The question is which of 13 crystals of space group P4/mmm has a density of states near the Fermi level of 0.242 states/eV per atom, within 0.040 states/eV per atom. The density of states near the Fermi level is calculated for one candidate at a time with revPBE in Elk. Before these calculations, all structures were relaxed with PBEsol. The mean atomic mass of each candidate is already known and is listed below.

| candidate | mean atomic mass (u) |
|---|---|
| Al2NiCu | 44.05 |
| HgRu2Si | 107.70 |
| Al2CuRu | 54.64 |
| Zr2CO | 52.61 |
| NbRu | 96.99 |
| Zr2PC | 56.36 |
| Nb2CuRu | 87.61 |
| Al2Ir | 82.06 |
| Zr2CN | 52.12 |
| Ti2CuRu | 65.09 |
| NiPt | 126.89 |
| TiNbAsC | 56.93 |
| Ta2CN | 96.98 |

Earlier results for crystals of space group P4/mmm show that those with a higher mean atomic mass mostly have a higher density of states near the Fermi level. This guides the choice of the next candidate.

The first candidate is Al2Ir, and its density of states near the Fermi level comes out as 0.315 states/eV per atom.

Too high, so I pick TiNbAsC, whose mean atomic mass is lower at 56.93 u. Its result is 0.544 states/eV per atom.

Against the tendency, TiNbAsC moved the value away from the target. Mean atomic mass is clearly not all that counts. I continue. Since the value is too high, a lower mean atomic mass is needed. Al2NiCu has 44.05 u and gives 0.223 states/eV per atom.

That matches the target of 0.242 states/eV per atom, and the search stops after three runs.